Task: among 9 crystals that contain selenium, find one with a mean nearest-neighbour distance of 2.94 Å ± 0.02 Å. Candidates are calculated one by one with PET-OMat-S in UPET.

The candidates are listed with their known mean atomic masses:

| candidate | mean atomic mass (u) |
|---|---|
| Ni2SeS (R3m) | 57 |
| KSbSe2 (P2/c) | 80 |
| Hg2Sn2TeSe3 (Pmmm) | 125 |
| Ca2GaAgSe4 (I-42m) | 72 |
| CuGeTeSe (P4/mmm) | 86 |
| ZnPbSeS (P4/mmm) | 96 |
| Zn5CdSe2S4 (P3m1) | 60 |
| MnCd4Te4Se (R3m) | 109 |
| MgSc2Se4 (spinel) | 61 |

Among crystals that contain selenium, earlier results indicate that a higher mean atomic mass mostly goes with a larger mean nearest-neighbour distance. The choice of candidates was guided by this.

Starting with ZnPbSeS, a mean nearest-neighbour distance of 2.84 Å is obtained. The value falls short of the target. A higher mean atomic mass is chosen, that of MnCd4Te4Se (109 u), giving 2.77 Å. MnCd4Te4Se does not follow the rule of thumb: its result moved away from the target. Factors besides the mean atomic mass matter. Search continued. Since the result is too low, Hg2Sn2TeSe3 follows, its mean atomic mass being higher at 125 u. It gives 2.95 Å. With this result the search ends, since this crystal is the one being looked for.